**Matching a prescribed maximum zone-centre phonon frequency without LO shift within a set of crystals of three elements**

Calculations with r2SCAN in the unnamed code are used, one candidate at a time, to find which of 14 crystals of three elements has a maximum zone-centre phonon frequency without LO shift of 396.84 cm⁻¹ to within 20.00 cm⁻¹. Earlier calculations give the volume per atom of each candidate, as listed below.

```
candidate,volume per atom (Å³)
MgHgTe2 (P3m1),34.674
Si5Ge6Pb (C2),22.685
Lu2Si2O7 (P2_1/m),12.289
K4PCl (R-3m),37.993
NiMoP2 (P6_3/mmc),13.380
AlGa3Sb4 (Amm2),28.996
Zn2NiCu (Pmmm),12.007
TaWO4 (Cmmm),11.368
LaGaO3 (R-3c),11.789
Mg2BrCl3 (P-6m2),26.722
Ta2VN3 (P-6m2),10.089
AgAu2Sn (P-6m2),21.714
Al2BiP (R-3m),20.748
TaWN (P3m1),12.766
```

Earlier results for crystals of three elements show that those with a larger volume per atom mostly have a lower maximum zone-centre phonon frequency without LO shift. This guides the choice among the candidates.

1. First, Ta2VN3 is calculated, giving a maximum zone-centre phonon frequency without LO shift of 649.84 cm⁻¹.
2. Since the value is too high, a crystal with a larger volume per atom is chosen next. This is Al2BiP, with 20.748 Å³, and it gives 294.42 cm⁻¹.
3. Since the value is too low, a crystal with a smaller volume per atom is chosen next. This is TaWN, with 12.766 Å³, and it gives 525.52 cm⁻¹.
4. Next comes NiMoP2, chosen for its larger volume per atom of 13.380 Å³ because the last result was too high, and it yields 394.11 cm⁻¹.

Since the result is close enough to the target of 396.84 cm⁻¹, this is the crystal sought, found after four runs.